## Screening crystals of four elements for a given mean nearest-neighbour distance

Which of 12 crystals of four elements has a mean nearest-neighbour distance of 2.22 Å, within 0.02 Å? We answer this by calculating the mean nearest-neighbour distance of one candidate after another with PET-OMat-S in UPET. The mean atomic mass of each candidate is already known and is listed below.

\begin{tabular}{lrr}
\hline
candidate & structure & mean atomic mass (u) \\
\hline
VCu3Se3S & R3m & 63.8 \\
K3NaCrCl6 & R-3m & 36.8 \\
Sr2TiIrS6 & I4/m & 60.8 \\
Ba3ZrSn2O9 & P4/mmm & 59.0 \\
Ca2TiNiO6 & P4/mmm & 28.3 \\
Na2CoPbO4 & C2/m & 47.0 \\
LaScAl2O6 & R32 & 33.4 \\
BaEuNi4P4 & C2/m & 64.8 \\
Zr2Si3Ge3C2 & R3m & 50.9 \\
Ti4Co7Si3Ge3 & R3m & 53.3 \\
CoGe2TeO6 & Fm-3m & 42.8 \\
Al4SbAs2P & Cmmm & 51.3 \\
\hline
\end{tabular}

Among crystals of four elements, a higher mean atomic mass mostly goes with a larger mean nearest-neighbour distance, according to earlier results. The search uses this trend.

As the first candidate, Ba3ZrSn2O9 has a mean nearest-neighbour distance of 2.27 Å.

The value is too high. We therefore turn to Ti4Co7Si3Ge3, whose mean atomic mass is lower at 53.3 u, and obtain 2.40 Å.

The result for Ti4Co7Si3Ge3 does not follow the expected trend and moves away from the target. The mean atomic mass is therefore not the sole influence, and further candidates are calculated. To lower the result, we select CoGe2TeO6, with a lower mean atomic mass of 42.8 u. Its value is 2.11 Å.

From the last two results, a linear estimate suggests a mean atomic mass of about 46.8 u. Among the remaining crystals, Na2CoPbO4 (47.0 u) is closest, and its value is 2.23 Å.

This crystal is therefore the one sought, found after four runs.